Which pressure gives HfCo2 (cubic Laves) a minimum optical phonon frequency of 114.14 cm⁻¹, within 0.60 cm⁻¹? Each run is a PET-OMAD-S calculation in UPET. Runs are limited to 0, 3, 6, 9 and 12 GPa.

Run 1 at 0 GPa yields 108.41 cm⁻¹. The first run used a setting at one end of the available range, and its value came out too low. Only settings on one side remain, so the next run uses 6 GPa. It gives 115.25 cm⁻¹. The target lies between the results at 0 GPa and 6 GPa, so the next run is at 3 GPa: 113.73 cm⁻¹. That is near enough to 114.14 cm⁻¹, so the search ends after three runs. Exactly 114.14 cm⁻¹ corresponds to about 3.81 GPa, by interpolation.